Runs with PBE+D3(BJ) in VASP were used to locate the biaxial strain in the (0001) plane at which the density of Ag (hcp) equals 11.066 g/cm³ to within 0.020 g/cm³. Runs are restricted to the following settings: -3.6, -2.4, -1.2 and 0 %.

The first run is at 0 % and gives 10.578 g/cm³. So far the value is too low. The next setting follows from the fact that stretching a crystal usually lowers its density, which points to −2.4 %. Its result is 10.899 g/cm³. Drawing a straight line through the last two results gives roughly −3.6 %. The next run is at −3.6 %, the nearest available setting, and gives 11.073 g/cm³. That meets the target within the tolerance, and the search ends there.